Calculations with PET-OMAD-S+D3(BJ) in UPET 0.3.1 are used to find the biaxial strain in the (0001) plane that gives SiC (P6_3mc) a density of 3.268 g/cm³, with a tolerance of 0.010 g/cm³. Runs are available at -2.4, -1.2, 0, +1.2 and +2.4 % and at no intermediate or further settings.

The first calculation is done at +1.2 % and gives 3.204 g/cm³. So far the result is too low. From physics, stretching a crystal usually lowers its density. Accordingly, 0 % was run next, and it gave 3.274 g/cm³. Since this is close enough to 3.268 g/cm³, the search is complete. Interpolated between the calculated points, the setting for exactly 3.268 g/cm³ is about +0.10 %.